The target was a minimum direct gap of 0.660 eV, within 0.030 eV. The candidates were 8 crystals with the wurtzite structure. I calculated one at a time, with PBE in GPAW. Before these runs, the structures were relaxed with a different method, r2SCAN.

The mean atomic mass is already known for every candidate. Here it is:

\begin{tabular}{lr}
\hline
candidate & mean atomic mass (u) \\
\hline
AlSb & 74 \\
SiGe & 50 \\
GaAs & 72 \\
CuI & 95 \\
MgTe & 76 \\
InP & 73 \\
CuCl & 49 \\
CuBr & 72 \\
\hline
\end{tabular}

I chose by mean atomic mass. In earlier results for crystals with the wurtzite structure, crystals with a higher mean atomic mass mostly have a larger minimum direct gap.

The first run was for AlSb. It gave a minimum direct gap of 1.013 eV. The value was too high, so the next candidate needed a lower mean atomic mass. GaAs has 72 u. Its result was 0.505 eV. That falls short. A crystal with a higher mean atomic mass should help, so I ran InP, whose mean atomic mass is 73 u. It gave 0.666 eV. This one fits, so I stopped here.